**Tuning the lattice parameter a of InSb (zinc blende) by share of In replaced by Gd**

At which share of In replaced by Gd does the lattice parameter a of InSb (zinc blende) reach 6.586 Å, within 0.007 Å? Calculations with r2SCAN in the unnamed plane-wave code answer the question. Calculations are available only at 0, 6.25, 12.5 and 25 %.

The first run, at 12.5 %, gives 6.625 Å. That is too high. To find out which way the value moves, a second run is made at 0 %, and it gives 6.556 Å. Drawing a straight line through the last two results puts the target near 5.4 %. The run is made at 6.25 %, the nearest available setting, and gives 6.586 Å. The result is within the tolerance, and with that the search is complete after three runs.